Calculations with LDA in SIESTA serve to find the share of Se replaced by S that brings the lattice parameter b of BiSbTe2Se (R3m) to 4.24 Å, to within 0.01 Å. Calculations are available only at 0, 33.3, 66.7 and 100 %, so the answer must be chosen from these settings.

The first run, at 100 %, gives 4.19 Å. The opening run, at the outermost setting, returned a value that is too low. The remaining candidates all lie on one side of it, so 66.7 % follows, with a result of 4.20 Å. The last step went the right way but not far enough, so the next run goes further, to 33.3 %. It gives 4.22 Å. As the previous step helped but did not suffice, the setting is moved on to 0 %. The result is 4.24 Å. The result is within the tolerance, which ends the search after four runs.